The density of CsPbF3 (cubic perovskite) as a function of share of Pb replaced by Sn

The aim is to find the share of Pb replaced by Sn that brings the density of CsPbF3 (cubic perovskite) to 5.7 g/cm³, within 0.1 g/cm³. Each run is a PBEsol calculation in GPAW. For reference, the available settings are 0, 25, 50, 75 and 100 %, and no others.

The search starts at 0 %, with a result of 5.9 g/cm³. A value above the target at the outermost setting leaves settings on one side only. The next, 50 %, yields 5.5 g/cm³. A linear estimate based on the two most recent runs points to about 25 %. Running at the nearest setting, 25 %, gives 5.7 g/cm³. This falls within the tolerance, so the search is complete.